To find the shear strain between [001] and [110] that gives Sc2Si2O7 (Fd-3m) a band gap of 4.306 eV (within 0.007 eV), I ran a series of r2SCAN calculations in VASP. Runs can be set up at 0, +2.25, +4.5 and +6.75 %, but not at any setting other than these.

Starting at 0 %, the calculation gives 4.322 eV. At an end of the range, the first value was too high. There is nothing further out to try, so the search steps inward to +2.25 %, where the value is 4.304 eV.

That falls within the tolerance around the target, which ends the search. Between the runs, an interpolation gives about +2.00 % as the setting for exactly 4.306 eV.